The volume per atom of CaMg2BiP (P3m1) as a function of biaxial strain in the (11-20) plane, with a search for a target value

For CaMg2BiP (P3m1), I want the biaxial strain in the (11-20) plane that puts the volume per atom at 25.285 Å³, within 0.080 Å³. The runs use PBEsol in VASP. I could only run the calculations at 0, +1.2, +2.4 and +3.6 %.

At +1.2 %, the first result is 25.503 Å³. Because stretching a crystal usually gives it more volume and the current value is too high, the next setting to try is 0 %. It gives 25.109 Å³. The search ends without a match. The target, 25.285 Å³, falls between the results for the neighbouring settings 0 % and +1.2 %, and neither result is within the tolerance. My best run is 0 %, with 25.109 Å³. A linear estimate between the two gives about +0.5 %.